# Which of the crystals of three elements has the formation energy we want

Among 11 crystals of three elements, I searched for one with a formation energy of -0.51 eV/atom, within 0.04 eV/atom. The calculations used PBE in VASP, one candidate per run. The mean nearest-neighbour distance of every candidate is already known from earlier calculations. I have listed them below.

| candidate | structure | mean nearest-neighbour distance (Å) |
|---|---|---|
| MgCd4S5 | R3m | 2.54 |
| NbWC2 | Pmm2 | 2.22 |
| SnPb2S4 | Ama2 | 2.57 |
| Si2SnO6 | C2/c | 1.68 |
| TaNbW3 | I4mm | 2.77 |
| Ta3Ru3N4 | P4mm | 2.08 |
| Y2AlAg5 | R-3m | 2.93 |
| HgPtPb4 | I422 | 3.07 |
| SrGa2Pd2 | I4/mmm | 2.72 |
| TiMoN | Pmn2_1 | 2.07 |
| ZrSi4Ge5 | R3m | 2.45 |

For crystals of three elements, earlier results link the two properties. Those with a larger mean nearest-neighbour distance mostly have a higher formation energy. I picked candidates on that basis.

The search began with ZrSi4Ge5. That gives 0.13 eV/atom.

The value is too high. Next came TiMoN, with a smaller mean nearest-neighbour distance of 2.07 Å. That gives -0.91 eV/atom.

The last two results, on a straight line, reach the target at a mean nearest-neighbour distance near 2.22 Å. Among the candidates left, NbWC2 is nearest with 2.22 Å. It comes out at -0.18 eV/atom.

Joining the last two results with a straight line, the target falls at a mean nearest-neighbour distance of about 2.15 Å. Of the remaining crystals, Ta3Ru3N4 is closest, at 2.08 Å. It gives -0.49 eV/atom.

That settles it, after four runs in total.